At which pressure does the lattice parameter a of CdO (rock salt) come to 4.6940 Å? The tolerance is 0.0080 Å. To answer this, I ran PBE calculations in SIESTA. We were limited to runs at 0, 4, 8 and 16 GPa.

The search begins at 4 GPa. Here the result is 4.7313 Å. So far the result is too high. Since pressure usually shortens the lattice parameters, the next setting should be 8 GPa. The run with 8 GPa gives 4.6908 Å. The search ends here. The setting 8 GPa gives 4.6908 Å, which meets the target.